The isotopically pure lattice thermal conductivity at 300 K of KLaS2 (R-3m) should reach 5.67 W/(m K) within 0.20 W/(m K). The pressure is varied to find the point. Method: PBEsol, program: VASP. The available settings are 0, 1.5, 3 and 4.5 GPa. No others can be run.

At 0 GPa, the first calculation gives 3.66 W/(m K). An extreme setting was used for the first run. The value it gave was too low. The search can only move one way from there. 1.5 GPa came next. It gave 4.76 W/(m K). Drawing a straight line through the two latest runs points to about 2.7 GPa. So the next run is at 3 GPa, which gives 5.81 W/(m K). The value is within the tolerance. The target was 5.67 W/(m K). Runs made: three runs.